Here we search among 14 crystals of space group Cm for one with a Young's modulus of 113.0 GPa, within 10.0 GPa. Each candidate is calculated in turn with PET-OMAD-S in UPET.

Earlier calculations provide the mean nearest-neighbour distance of every candidate. We collect them in the following table.

| candidate | mean nearest-neighbour distance (Å) |
|---|---|
| TaMoSi2Ge2 | 2.64 |
| HfSi5Ge5C | 2.24 |
| Mg2ZnHgTe4 | 2.72 |
| Mg2ZnPbTe4 | 2.74 |
| Zn6Se5S | 2.39 |
| Al6Sb3AsP2 | 2.46 |
| GaIn4As5 | 2.57 |
| Mg6TeSe2S3 | 2.50 |
| Cd5SeS4 | 2.53 |
| Zr2HfWC4 | 2.24 |
| Si2Ge2C | 2.13 |
| ScAl2B5As8 | 2.17 |
| AlGa2In3P6 | 2.40 |
| AlGa4As2P3 | 2.38 |

Previous results for crystals of space group Cm point to a simple trend, in which those with a larger mean nearest-neighbour distance mostly have a lower Young's modulus. The choice of candidates follows this trend.

We start with AlGa2In3P6, which gives 90.0 GPa. The value is too low. AlGa4As2P3 has a smaller mean nearest-neighbour distance, namely 2.38 Å, so it comes next, giving 104.7 GPa. AlGa4As2P3 meets the target with 104.7 GPa, after two runs.